A search was made among 13 crystals that contain hafnium for a transverse speed of sound of 1.06 km/s, within 0.10 km/s, with each candidate calculated in turn using PBEsol in VASP 6.6.1.

The following table records the volume per atom of the candidates, taken from calculations made earlier.

```
candidate    structure  volume per atom (Å³)
HfTaWC3           I4mm                  11.0
HfSi5N8          F-43m                   9.1
HfTaN           P4/nmm                  14.2
HfNbSi            P3m1                  18.5
Hf4CoIr3Sb4      P-43m                  19.9
HfWO4             Cmmm                  11.8
Hf2Al3Ir          R-3m                  16.4
CsRbHfI6         F-43m                  42.0
HfGeO4            C2/m                  12.7
Hf2CN4           P-3m1                  12.1
Hf3VN4          P4/mmm                  10.8
Hf2SiGeO8        I-4m2                  11.1
HfV5N6           P-6m2                   8.8
```

In earlier results for crystals that contain hafnium, crystals whose volume per atom was larger mostly had a lower transverse speed of sound. Candidates were chosen with this in mind.

The first calculation, for Hf2CN4, yielded 1.99 km/s. The value lay above the target, so the search moved to a larger volume per atom. For HfNbSi, with 18.5 Å³, the calculation gave 2.16 km/s. For HfNbSi, the result moved in the wrong direction, so the volume per atom alone did not determine the outcome. As the value exceeded the target, the next candidate was Hf4CoIr3Sb4, whose volume per atom was larger at 19.9 Å³. The result was 2.48 km/s. The result for Hf4CoIr3Sb4 moved away from the target, contrary to the rule of thumb, which showed that the volume per atom was not the only factor. To lower the result, a candidate with a larger volume per atom was selected, namely CsRbHfI6 (42.0 Å³). It gave 1.08 km/s. The value agreed with the target of 1.06 km/s, so this crystal was taken as the one sought.